## Finding the strain along [001] under uniaxial stress that gives ZrHfN2 (C2/m) a target uniaxial stress

I searched for the strain along [001] under uniaxial stress that gives ZrHfN2 (C2/m) a uniaxial stress of -6.087 GPa, accepting a deviation of 1.000 GPa. All runs used PBE with the unnamed code. Please keep in mind that only -3, -1.5, +1.5 and +3 % can be computed. Intermediate settings are not accessible.

At -3 %, the calculation gives -13.625 GPa. At this point the result is too low. It is known that more stretching needs more tensile stress, so the search moves to +1.5 %. This gives 6.331 GPa.

Linearly, the target would be reached at about -1.3 %. The nearest setting available is -1.5 %, and it yields -6.693 GPa. This agrees with -6.087 GPa within the tolerance, so no further runs are needed.